### Finding a suitable maximum zone-centre phonon frequency without LO shift among crystals of space group P3m1

The question addressed here is which of 16 crystals of space group P3m1 reaches a maximum zone-centre phonon frequency without LO shift of 427 cm⁻¹, allowing a deviation of 20 cm⁻¹. Candidates were calculated singly with PET-OMat-S in UPET.

The mean nearest-neighbour distance of each candidate is known from earlier calculations and is listed in the table below.

```json
[
  {"candidate": "CuAuSn2", "mean nearest-neighbour distance (Å)": 2.690},
  {"candidate": "TiCrWN3", "mean nearest-neighbour distance (Å)": 2.092},
  {"candidate": "Pt2RhIr", "mean nearest-neighbour distance (Å)": 2.712},
  {"candidate": "Cr7WN8", "mean nearest-neighbour distance (Å)": 2.011},
  {"candidate": "CdHgTeS", "mean nearest-neighbour distance (Å)": 2.654},
  {"candidate": "CoNiPd2", "mean nearest-neighbour distance (Å)": 2.529},
  {"candidate": "Ni3Pt2Si3Ge2", "mean nearest-neighbour distance (Å)": 2.402},
  {"candidate": "AlIn5P6", "mean nearest-neighbour distance (Å)": 2.524},
  {"candidate": "Co2RuMo3Si3", "mean nearest-neighbour distance (Å)": 2.402},
  {"candidate": "Mn4Hg2SeS5", "mean nearest-neighbour distance (Å)": 2.479},
  {"candidate": "Al2NiAu", "mean nearest-neighbour distance (Å)": 2.556},
  {"candidate": "MgCuO2", "mean nearest-neighbour distance (Å)": 2.033},
  {"candidate": "MgCd2SeS2", "mean nearest-neighbour distance (Å)": 2.559},
  {"candidate": "Cu6SeS5", "mean nearest-neighbour distance (Å)": 2.237},
  {"candidate": "NaAsTeSe", "mean nearest-neighbour distance (Å)": 2.684},
  {"candidate": "GaCdGeH", "mean nearest-neighbour distance (Å)": 2.097}
]
```

Within crystals of space group P3m1, the mean nearest-neighbour distance and the maximum zone-centre phonon frequency without LO shift have mostly moved in opposite directions in earlier results, those with a larger mean nearest-neighbour distance having a lower maximum zone-centre phonon frequency without LO shift. The next candidate is chosen accordingly.

The first candidate is NaAsTeSe, whose maximum zone-centre phonon frequency without LO shift comes out as 240 cm⁻¹. The next candidate is AlIn5P6, selected for its smaller mean nearest-neighbour distance of 2.524 Å, since the previous value was too low. Its result is 423 cm⁻¹. This is the crystal that was looked for, and the search concludes after two runs.